At which biaxial strain in its plane does the effective electron mass of CrBrO (single layer) come to 0.997 mₑ, to within 0.003 mₑ? This question is addressed through PBE+U calculations carried out in SIESTA. Calculations can be carried out only at the following settings: -3, -1.5, 0, +1.5 and +3 %.

The initial run was made at 0 % and produced 1.019 mₑ. The value exceeds the target, but from one run it cannot be told which way to go. A second calculation at -1.5 % was carried out for this reason and yielded 1.037 mₑ. On a straight-line estimate through the last two results, the target lies at about +1.8 %. The next run was therefore made at +1.5 %, the nearest possible setting, and gave 1.006 mₑ. A linear estimate from the last two results places the target at about +2.4 %. The run was made at +3 %, the closest setting available, and yielded 0.999 mₑ. This value agrees with the target of 0.997 mₑ within the tolerance, and the search ends here.